For SiC (wurtzite), the thickness of a hydrogen-capped film with (10-10) faces is sought at which the minimum direct gap equals 2.88 eV to within 0.01 eV. The runs were made in VASP with PBEsol. All calculations were performed on structures previously relaxed with PBE. For this question, results can be obtained at 8, 10.7, 13.4 and 16.1 Å only.

A first run was made at 13.4 Å, giving 2.80 eV. A second run at 16.1 Å was needed, because the value was too low and one run alone gives no direction. It yielded 2.76 eV. The next run was made on the other side, at 8 Å, because the last step had gone the wrong way. It gave 3.03 eV. The target lies between the results at 8 Å and 13.4 Å, so 10.7 Å was tried next. It gave 2.88 eV. The value is accepted, since it falls within the tolerance of the target. The search ends after four runs.